The density of states near the Fermi level of Mn (fcc) should reach 1.297 states/eV per atom, within 0.030 states/eV per atom. The share of Mn replaced by Co needed for this is found from SCAN calculations in VASP. The crystal structures were relaxed with PBEsol beforehand. Calculations are available only at the following settings: 0, 50, 75 and 100 %.

At 50 %, the first run yields 1.105 states/eV per atom. A second run is needed to find the direction, since the value is too low. At 100 % it gives 0.610 states/eV per atom. Since the last step went in the wrong direction, the search turns to 0 %, which gives 1.276 states/eV per atom. With 1.276 states/eV per atom at 0 %, the target of 1.297 states/eV per atom is met after three runs.